## Searching crystals that contain copper for a target volume per atom

We search 16 crystals that contain copper for a volume per atom of 15.47 Å³, allowing 0.60 Å³. One candidate at a time is calculated with LDA in VASP 6.6.1.

Known values of the mean atomic mass for the candidates are listed here.

```
candidate,structure,mean atomic mass (u)
CuF,NiAs type,41.27
SrCuS2,P4/nmm,53.82
CuSn,NiAs type,91.13
LaCuSb2,P4/nmm,111.49
CuI,zinc blende,95.22
Cu2HgSiSe4,Pmn2_1,83.96
AlCu3,P6_3/mmc,54.41
CuAs,NiAs type,69.23
ZnCu2SiSe4,Pmn2_1,67.06
Cu2As,P4/nmm,67.34
CuS,zinc blende,47.80
CuO,rock salt,39.77
Cu3Sb,Cu3Au type,78.10
Cu3Sb,ReO3 type,78.10
Al2Cu,I4/mmm,39.17
CuI,P6_3/mmc,95.22
```

Earlier results for crystals that contain copper show that those with a higher mean atomic mass mostly have a larger volume per atom. This guides the choice of the next candidate. The first candidate is AlCu3, with a volume per atom of 11.59 Å³. This is too low, so the next candidate has a higher mean atomic mass: CuAs, at 69.23 u. It gives 15.09 Å³. That meets the tolerance. The search ends here after two runs.